Which of 17 crystals of two elements has a density of 6.208 g/cm³, within 0.300 g/cm³? We calculate the density one candidate at a time with optB88-vdW in SIESTA 5.4.2.

We start from the mean atomic mass, already known for all candidates:

| candidate | structure | mean atomic mass (u) |
|---|---|---|
| Sb2Se3 | P-3m1 | 96.09 |
| PdGe | Pnma | 89.53 |
| GeTe | wurtzite | 100.11 |
| GaP | P6_3/mmc | 50.35 |
| InN | rock salt | 64.41 |
| SrTe | rock salt | 107.61 |
| SbTe4 | P4/mcc | 126.43 |
| ZrO2 | C2/m | 41.07 |
| SrSi2 | P4_132 | 47.93 |
| TlBr | CsCl type | 142.14 |
| NiBi | NiAs type | 133.84 |
| TiPd3 | Cu3Au type | 91.78 |
| CdSe | P4_2/mnm | 95.69 |
| HfN | rock salt | 96.25 |
| Sr3As2 | Immm | 82.54 |
| WP | WC type | 107.41 |
| CdAg2 | Immm | 109.38 |

Earlier results for crystals of two elements show that those with a higher mean atomic mass mostly have a higher density. We use this to guide the choice. First comes GeTe, with a result of 4.589 g/cm³. Too low, so we pick SrTe, with a higher mean atomic mass of 107.61 u, and get 4.781 g/cm³. The result is too low. Next comes SbTe4, whose mean atomic mass is higher at 126.43 u, and it yields 6.060 g/cm³. This is the crystal we look for, and no further candidates are needed.